**Which of the crystals of space group P-43m that contain phosphorus reaches the target lattice parameter a**

We ask which of 8 crystals of space group P-43m that contain phosphorus has a lattice parameter a of 5.4729 Å, within 0.0300 Å, and calculate the lattice parameter a one candidate at a time with PBE+D3(BJ) in GPAW. For every candidate, we know the mean atomic mass in advance, as the table shows.

\begin{tabular}{lr}
\hline
candidate & mean atomic mass (u) \\
\hline
Ga4AsP3 & 56 \\
AlGa3P4 & 45 \\
B4SbP3 & 32 \\
Al3GaP4 & 34 \\
Ga4As3P & 67 \\
B4Sb3P & 55 \\
GaB3P4 & 28 \\
GaIn3P4 & 67 \\
\hline
\end{tabular}

Earlier results for crystals of space group P-43m that contain phosphorus show that those with a higher mean atomic mass mostly have a larger lattice parameter a. This guides the choice of candidates.

We begin with Ga4As3P, which gives 5.6465 Å.

Too high. The next candidate, Ga4AsP3, has a lower mean atomic mass (56 u) and yields 5.5394 Å.

From a linear estimate, the target lies at a mean atomic mass of about 49 u. Among the candidates left, AlGa3P4 is closest with 45 u, giving 5.4794 Å.

The search therefore ends with this crystal after three runs.